### Finding the strain along [100] under uniaxial stress that gives TiSiO4 (Cmmm) its target mean nearest-neighbour distance

This memo tracks a search: for TiSiO4 (Cmmm), what strain along [100] under uniaxial stress brings the mean nearest-neighbour distance to 1.8485 Å within 0.0006 Å? Each run uses PBE in VASP. For this study, runs are limited to 0, +0.8, +1.6 and +2.4 %, with nothing in between.

At +2.4 %, the first result is 1.8525 Å.

So far the result is too high. We know that stretching a crystal usually moves its atoms apart, so that points to +1.6 % as the next setting. It gives 1.8482 Å. That result is within the tolerance, which wraps up the search after two runs.